The ionisation energy of films with (010) faces and selection of a candidate with the target value

For a set of 10 films with (010) faces, a candidate with an ionisation energy of 7.216 eV, within 0.100 eV, was sought. The calculations were performed with GPAW and PBE0@PBE, one candidate at a time. All calculations were performed on geometries previously relaxed with PBEsol. Below, the band gap known from earlier calculations is tabulated for each of the candidates.

| candidate | crystal structure | film | band gap (eV) |
|---|---|---|---|
| AlGaIn3As5(010) | Cm | 6.3 Å | 1.51 |
| BaCSNCl(010) | P2_1/m | 4.6 Å | 6.09 |
| Ta2O5(010) | Pmmn | 19.5 Å | 3.53 |
| SiGe(010) | Ama2 | 16.6 Å, H-capped | 2.05 |
| AlGa2As3(010) | Imm2 | 18.1 Å | 2.18 |
| SnSiO4(010) | Cmmm | 9.7 Å | 3.80 |
| ZnSb(010) | Pbca | 11.5 Å | 1.44 |
| GaIn2As2P(010) | Cm | 8.3 Å | 2.46 |
| Ga3SbAsP(010) | Cm | 8.1 Å | 2.22 |
| MgZn3O4(010) | Cm | 6.5 Å | 4.33 |

For films with (010) faces, earlier results indicate that the ionisation energy is mostly higher when the band gap is larger. This relation was applied in selecting the candidates. The search was started with SnSiO4(010), giving 8.693 eV. The result lay above the target. Accordingly, a candidate with a smaller band gap was selected, namely SiGe(010) (2.05 eV), which gave 5.272 eV. Fitting a straight line to the last two results pointed to a band gap of about 3.04 eV. Next was Ta2O5(010), with 3.53 eV, the nearest available. Result: 7.197 eV. With this value, the crystal sought was found, and no further candidates were examined.